### Finding the share of Sb replaced by Bi at which Cs5Sr2Sb3 (I4/mmm) reaches a target lattice parameter a

Calculations with PBE in ABINIT were used to determine the share of Sb replaced by Bi at which Cs5Sr2Sb3 (I4/mmm) attains a lattice parameter a of 6.06 Å, within 0.01 Å. Within this study, runs can be made at 0, 33.3, 66.7 and 100 % and at no other setting.

We started at 33.3 %, which gives 6.03 Å. This is too low. Since one run does not show which direction to take, a second run was made at 100 %, giving 6.10 Å. A straight line through the last two runs reaches the target at about 62 %. The nearest available setting, 66.7 %, gives 6.06 Å. No further settings were tried, as this value falls within the tolerance. The search thus required three runs.

All calculations from this search appear in the following table, in the order in which they were run.

| share replaced (%) | a (Å) |
|---|---|
| 33.3 | 6.03 |
| 100 | 6.10 |
| 66.7 | 6.06 |